We want the biaxial strain in the (110) plane at which EuPd2Ge2 (P4/nmm) has a density of 8.54 g/cm³, give or take 0.01 g/cm³. The runs below use PET-OMat-S in UPET. You can't pick an arbitrary value here. Runs are possible only at -1.5, -0.75, 0, +0.75 and +1.5 %.

The run at -1.5 % is the starting point, and it yields 8.66 g/cm³.
At this point the result is too high. The physics helps here: stretching a crystal usually lowers its density. So 0 % is the sensible next step, and it returns 8.62 g/cm³.
Moving on in the same direction, to +0.75 %, gives 8.58 g/cm³.
A straight line through the last two runs reaches the target at about +1.50 %. The nearest available setting is +1.5 %, which gives 8.54 g/cm³.
The result is within the tolerance around the target, which ends the search after four runs.